## Matching a required Debye temperature within crystals that contain cobalt

This section searches 12 crystals that contain cobalt for a Debye temperature of 536 K, with a tolerance of 10 K. Each candidate is calculated in turn with HSE06 using the unnamed plane-wave code.

For each candidate, the mean nearest-neighbour distance is known from earlier calculations and is given below.

```
candidate     structure  mean nearest-neighbour distance (Å)
Al4CoNi2Cu         Pmmm                                 2.47
Al4Co2CuRu       I4/mmm                                 2.44
CoMo2            I4/mcm                                 2.47
GaFeCo2         Heusler                                 2.50
CoPt3        Cu3Au type                                 2.74
ZrCo2Si2         I4/mmm                                 2.34
Nb3V3CoRh            R3                                 2.48
HfV3Co4           Im-3m                                 2.59
Ti6Co2NiW3         Cmmm                                 2.62
Ti2Co3PtIr2        C2/m                                 2.61
Al4Co2RhRu       I4/mmm                                 2.50
CoGe2            I4/mcm                                 2.47
```

For crystals that contain cobalt, earlier results indicate that the mean nearest-neighbour distance and the Debye temperature mostly move in opposite directions: a larger mean nearest-neighbour distance tends to accompany a smaller value of Debye temperature. The choice of candidates follows this.

The calculation for Ti6Co2NiW3, taken first, yields 325 K.

Because the result is too low, Al4Co2CuRu is calculated next. Its mean nearest-neighbour distance of 2.44 Å is smaller, and it yields 610 K.

Too high a value calls for a larger mean nearest-neighbour distance, so GaFeCo2 (2.50 Å) follows. It gives 400 K.

This result is too low, so the next candidate has a smaller mean nearest-neighbour distance: Al4CoNi2Cu, with 2.47 Å. It gives 533 K.

With this result the search for a crystal matching 536 K is complete.